## Target longitudinal speed of sound among crystals of space group R3m that contain nitrogen

The search covers 13 crystals of space group R3m that contain nitrogen, with a target longitudinal speed of sound of 5.777 km/s and a tolerance of 0.200 km/s. The longitudinal speed of sound of one candidate at a time is calculated with PET-MAD-S 1.6 in UPET 0.3.1. Previously calculated values of volume per atom are as follows.

```
candidate    volume per atom (Å³)
Ga3In2As4N                 22.292
BaHfNCl                    19.919
ZrHfN2                     15.015
Al4P3N                     17.827
ZrSi3GeSnN8                10.249
AlB4N5                      6.759
ZrHf2Ti2N5                 10.908
ZrHfGeN                    15.566
HfMoCN                     11.079
TiMoCN                     10.017
ZrMoCN                     11.330
Al3Ga4N7                   10.977
CdSnN2                     15.773
```

In earlier results for crystals of space group R3m that contain nitrogen, the longitudinal speed of sound is mostly lower when the volume per atom is larger. This relation is used to select the next candidate. The calculation for ZrMoCN, chosen first, gives a longitudinal speed of sound of 7.373 km/s. With the result too high, the search turns to a larger volume per atom. ZrHfN2, with 15.015 Å³, gives 5.694 km/s. This matches the target within the tolerance, so this crystal is the one sought.